Finding the share of Mo replaced by Al at which WMoN2 (Cm) reaches a target lattice parameter a

For WMoN2 (Cm), the share of Mo replaced by Al is varied until the lattice parameter a comes to 12.62 Å, within 0.04 Å. The calculations use PET-OMat-S in UPET. Runs are possible at 0, 33.3, 66.7 and 100 % only.

At 33.3 %, the result is 12.38 Å. Since one run cannot show the direction, and the value is below the target, the next run is at 100 %. It yields 11.73 Å. The last two results, joined by a straight line, reach the target at about 9 %. At 0 %, the nearest available setting, the result is 12.62 Å. This is within the tolerance, and the search ends after three runs.